A search among crystals of space group P3m1 that contain copper for a prescribed elastic constant C33

The question addressed is which of 12 crystals of space group P3m1 that contain copper reaches an elastic constant C33 of 301.1 GPa, within 8.0 GPa. The elastic constant C33 is obtained candidate by candidate from r2SCAN calculations in the unnamed plane-wave code.

Values of the volume per atom from earlier calculations are listed below for all candidates.

```
candidate	volume per atom (Å³)
Al3NiCu	13.985
AlCuAgIr	14.390
Al3CoCu	13.864
Cu2AuSn	16.803
CuAgRu	14.137
AlCuIr2	13.598
AlCuAg2	15.399
Al3CuPt	15.403
TiCuAg	15.364
Cu2AgRu	13.592
Al2CuAg	15.081
CuPtIrRu	13.859
```

Since earlier results for crystals of space group P3m1 that contain copper show a lower elastic constant C33 mostly where the volume per atom is larger, the candidates are chosen with this in view.

For CuPtIrRu, the first candidate, the elastic constant C33 comes out as 394.6 GPa. This is too high, so a crystal with a larger volume per atom is taken next. The choice is Al2CuAg, with a volume per atom of 15.081 Å³, and it gives 200.3 GPa. The last two results, joined by a straight line, point to a volume per atom of about 14.447 Å³. Calculation for the nearest remaining candidate, AlCuAgIr with 14.390 Å³, returns 276.0 GPa. A linear estimate from the last two results places the target near a volume per atom of 14.161 Å³. The nearest remaining candidate is CuAgRu, with 14.137 Å³, which yields 264.9 GPa. Contrary to expectation, the result for CuAgRu moves away from the target. Since the volume per atom does not account for everything, the search is continued. Since the result is too low, the search moves to a smaller volume per atom. The candidate Al3CoCu, whose volume per atom is 13.864 Å³, gives 302.2 GPa. It is thus the crystal that was sought, and the search ends here.